### Locating the wanted Fermi velocity among crystals of space group R-3m

The search covers 11 crystals of space group R-3m and looks for a Fermi velocity of 5.92 ×10⁵ m/s within 0.30 ×10⁵ m/s. Each candidate is calculated in turn with SCAN in VASP. Candidates and their known mean atomic mass:

| candidate | mean atomic mass (u) |
|---|---|
| NiIr | 125.5 |
| RhIr | 147.6 |
| RhRu | 102.0 |
| InPb | 161.0 |
| Ru | 101.1 |
| TlPb | 205.8 |
| PtRh | 149.0 |
| ZrTaSi2 | 82.1 |
| GaPb | 138.5 |
| Sc2TeSe | 74.1 |
| PtIr | 193.7 |

For crystals of space group R-3m, the Fermi velocity is mostly higher where the mean atomic mass is higher, according to earlier results. The next candidate is chosen on this basis.

First, TlPb is calculated. Its Fermi velocity is 11.67 ×10⁵ m/s. The result lies above the target, so the search moves to a lower mean atomic mass. GaPb, at 138.5 u, gives 13.01 ×10⁵ m/s. The result for GaPb moved away from the target, against the rule of thumb, so mean atomic mass is not all that counts. The search continues. Next, with a lower mean atomic mass: Sc2TeSe (74.1 u), giving 3.33 ×10⁵ m/s. Linear estimate: mean atomic mass of about 91.3 u. Nearest remaining candidate: ZrTaSi2 (82.1 u), giving 4.49 ×10⁵ m/s. A straight line through the last two results puts the target at a mean atomic mass of about 92.0 u. Of the remaining candidates, Ru comes nearest (101.1 u) and gives 5.74 ×10⁵ m/s. With this crystal the target 5.92 ×10⁵ m/s is met, and the search ends after five runs.